**Ti3NiS6 (R-3): finding the biaxial strain in the (0001) plane that gives the wanted volume per atom**

I wanted the biaxial strain in the (0001) plane at which Ti3NiS6 (R-3) has a volume per atom of 15.82 Å³, to within 0.03 Å³. To find it, I ran PBEsol in VASP 6.6.1. I have -0.8, 0, +0.8 and +1.6 % to choose from when setting up runs, and nothing in between.

At 0 % the result is 15.99 Å³. The result so far is too high. Since stretching a crystal usually gives it more volume, I moved to -0.8 %, which gives 15.80 Å³. That is close enough to 15.82 Å³, so I ended the search here. If I interpolate between runs, the setting for exactly 15.82 Å³ is about -0.716 %.